### On the biaxial strain in the (0001) plane needed for a given volume per atom in Zr2PtS6 (P-31m)

The question here is the biaxial strain in the (0001) plane at which Zr2PtS6 (P-31m) attains a volume per atom of 22.39 Å³, within 0.04 Å³, and it is answered by calculations with PET-MAD-S 1.6+D3(BJ) in UPET. Runs could be performed at -1, 0, +1 and +2 % and at no other settings.

Starting at 0 %, the value obtained is 21.88 Å³.

The value so far was too low. Since stretching a crystal usually gives it more volume, the next run moved to +2 %, which gave 22.40 Å³.

That result is within the tolerance, and no further runs were needed.

By interpolation, the value would be exactly 22.39 Å³ at about +1.96 %.